To find which of 14 films that contain phosphorus reaches a work function of 4.584 eV (within 0.040 eV), I calculated candidates one after the other using PBE in Quantum ESPRESSO 7.5. The table below collects the mean nearest-neighbour distance of the candidates from earlier calculations.

```
candidate	crystal structure	film	mean nearest-neighbour distance (Å)
GaP(0001)	–	13 Å, Ga at the surface	2.3386
MnP(001)	Pnma	5.9 Å	2.2776
Cr2AsP(010)	–	7 Å, P at the surface	2.3839
B3PN2(010)	Cm	5.3 Å	1.4644
InP(001)	rock salt	10.9 Å	2.7170
Ta2AsP(010)	Imm2	6.8 Å	2.5233
CaAg2P2(100)	I4/mmm	8.4 Å	2.5540
Al2PN(10-10)	R-3m	4.6 Å	2.0064
Nb2AsP(010)	Imm2	6.9 Å	2.5153
LuScP2(110)	P4/mmm	5.4 Å	2.6586
TaNbP2(010)	Cm	6.7 Å	2.4636
SnP(100)	I4mm	11.6 Å	2.6089
Nb4PBr(110)	P4mm	7.1 Å	2.5967
CuSnP2(110)	I-42d	3.9 Å	2.2881
```

To choose, I relied on what earlier results show for films that contain phosphorus: where the mean nearest-neighbour distance is larger, the work function is mostly smaller.

First up was MnP(001), with a result of 5.048 eV. That is too high, so the next candidate needed a larger mean nearest-neighbour distance: Nb4PBr(110), with 2.5967 Å. It gave 4.299 eV. The last two results, joined by a straight line, point to a mean nearest-neighbour distance of about 2.4753 Å. Among those left, TaNbP2(010) is closest with 2.4636 Å. Its result was 4.735 eV. Going by a straight line through the last two results, a mean nearest-neighbour distance of about 2.5097 Å should hit the target. That made Nb2AsP(010), with 2.5153 Å, the next choice, and it gave 4.601 eV. That puts it within the tolerance, so I stopped the search with this crystal.